Among 9 crystals that contain lithium, one with a heat capacity at 300 K of 22.34 J/(K·mol of atoms) within 0.10 J/(K·mol of atoms) is sought. PET-OMAD-S calculations in UPET, one candidate at a time. The volume per atom of the candidates, from earlier calculations:

| candidate | structure | volume per atom (Å³) |
|---|---|---|
| LiCdP | half-Heusler | 18.34 |
| Na2LiPb | F-43m | 24.79 |
| LiCdAs | half-Heusler | 20.19 |
| Li2MgPb | Heusler | 19.10 |
| Li2Al2SiGe | P-4m2 | 17.33 |
| NaLiN2O6 | R-3 | 10.87 |
| Li3In2 | R-3m | 18.42 |
| Li2Se | antifluorite | 17.53 |
| LiAl | Fd-3m | 15.76 |

For crystals that contain lithium, earlier results link a larger volume per atom mostly to a higher heat capacity at 300 K. The choice of candidates follows this.

Starting with Li2MgPb: heat capacity at 300 K 24.57 J/(K·mol of atoms). Above the target, so a smaller volume per atom is tried next. LiAl, at 15.76 Å³, gives 22.37 J/(K·mol of atoms). Close enough to 22.34 J/(K·mol of atoms), so this is the crystal sought.